This search looked for a crystal among 11 aluminium-doped crystals that contain oxygen whose change in volume per atom came to -4.772 % within 0.200 %, calculating each candidate in turn with r2SCAN in the unnamed plane-wave code. The distance to the site's neighbours of each candidate was known from earlier calculations and is listed in the table below.

| candidate | crystal structure | defect | mean distance to neighbours (Å) |
|---|---|---|---|
| HfPbO3 | R3c | Al-doped, cell of 30 atoms | 2.007 |
| LaGaO3 | R-3c | Al-doped, cell of 40 atoms | 1.917 |
| SiGeO4 | Cmmm | Al-doped, −1.5% biaxial strain in the (001) plane, cell of 48 atoms | 1.866 |
| MnNi3O4 | P2/m | Al-doped, cell of 32 atoms | 1.942 |
| CO2 | P3_121 | Al-doped, cell of 54 atoms | 1.692 |
| Mg2SiSnO6 | R3 | Al-doped, cell of 40 atoms | 1.924 |
| GaInO3 | P6_3/mmc | Al-doped, cell of 40 atoms | 1.988 |
| Y2O3 | P-3m1 | Al-doped, cell of 45 atoms | 2.377 |
| ZnSnO3 | R3c | Al-doped, cell of 40 atoms | 1.957 |
| Mg2ZnO3 | P2/m | Al-doped, cell of 48 atoms | 1.964 |
| TiSiN2O | Cc | Al-doped, cell of 30 atoms | 1.828 |

Since earlier results for aluminium-doped crystals that contain oxygen had mostly paired a larger distance to the site's neighbours with a smaller change in volume per atom, this relation was used to pick the next candidate.

Calculation began with Al-doped LaGaO3, whose change in volume per atom came out at -0.945 %.

This was too high, so a crystal with a larger distance to the site's neighbours came next: Al-doped HfPbO3, with 2.007 Å. It gave -4.846 %.

This was the crystal that had been looked for, and the search ended.